# Which isotropic strain brings the band gap of MoSe2 (2H-MoS2 type) to its target value

Using PBE+D3(BJ) in the unnamed code, we searched for the isotropic strain that brings the band gap of MoSe2 (2H-MoS2 type) to 0.80 eV, with a tolerance of 0.01 eV. Only the settings -2.91, -2.71, 0 and +1.33 % were available for runs, and no values between them have been computed.

Our starting point was 0 %, where the calculation gave 0.74 eV. As the value fell short of the target and one point could not show the way, we added a run at +1.33 %, which returned 0.81 eV.

Since this is within the tolerance, the search was complete. An interpolation between the runs puts the setting for exactly 0.80 eV at roughly +1.140 %.